We searched 13 crystals of space group Pa-3 for a crystal whose lattice parameter a equals 6.47 Å to within 0.07 Å, calculating one candidate at a time with LAK in VASP 6.6.1. The search was guided by the known mean atomic mass of each candidate, given in the table below.

| candidate | mean atomic mass (u) |
|---|---|
| AlAs | 51 |
| OsSe2 | 116 |
| GeO2 | 35 |
| AlHO2 | 15 |
| MgS2 | 29 |
| MgO2 | 19 |
| MgH2 | 9 |
| SnO2 | 50 |
| OsTe2 | 148 |
| TlHO2 | 59 |
| MgSe2 | 61 |
| PtN2 | 74 |
| PtAs2 | 115 |

Earlier results for crystals of space group Pa-3 showed that those with a higher mean atomic mass mostly had a larger lattice parameter a. This guided the choice of candidates.

For MgH2, the first crystal calculated, the result was 4.79 Å. The value was below the target. A crystal with a higher mean atomic mass, PtAs2 at 115 u, was calculated next and yielded 6.08 Å. Fitting a straight line to the last two points gave a mean atomic mass of roughly 147 u for the target. The candidate nearest to this, OsTe2 (148 u), gave 6.52 Å. This value agreed with the target of 6.47 Å within the tolerance, and the crystal was taken as the one sought.